The aim is an elastic constant C11 of 153.94 GPa (within 4.00 GPa) among 14 crystals of four elements. PBE+D3 calculations in CP2K treat one candidate at a time.

Earlier calculations give the formation energy of each candidate, as listed below.

```
candidate   structure  formation energy (eV/atom)
AlTlAsP          P3m1                      -0.142
AlBSbAs           R3m                       0.031
BaLi4Se2I2     P4/mmm                      -1.446
Sr2Zn4InTl       R-3m                      -0.193
Ag2PbAsI         P3m1                      -0.159
Cd5Hg2TeS6        R3m                      -0.513
Hg3TeSeS         P3m1                      -0.122
LiAgBrCl       P4/mmm                      -1.158
BiSbTe2Se         R3m                      -0.280
GePbCS           P3m1                       0.464
AlIn2AsP2        P3m1                      -0.343
Li4PbSe2I2     P4/mmm                      -1.103
Ba2Ag2BiP       P-6m2                      -0.664
Al3SbAsP         P3m1                      -0.375
```

The choice of candidates relies on a trend from earlier results for crystals of four elements: a higher formation energy mostly goes with a higher elastic constant C11.

For Sr2Zn4InTl, the first candidate, the calculated elastic constant C11 is 54.28 GPa. A higher formation energy is needed, and GePbCS (0.464 eV/atom) is calculated next, returning 186.38 GPa. Next is AlBSbAs, whose formation energy of 0.031 eV/atom is lower. Its result is 155.68 GPa. The result matches the target of 153.94 GPa, so this crystal is the one sought.